This search targets a mean nearest-neighbour distance of 2.52 Å, within 0.01 Å, for SiSnSe3S (single layer). The variable is the share of Se replaced by Te, and PET-OMat-S calculations in UPET 0.3.1 supply each value. We restrict the runs to 0, 16.7, 50, 83.3 and 100 %, and no intermediate settings are computed.

The search starts at 100 %, where the result is 2.59 Å. With the first run at the edge of the range and its value too high, every remaining candidate lies on one side. The search turns to 50 % and obtains 2.52 Å. This meets the target of 2.52 Å within the tolerance, so no further runs are needed.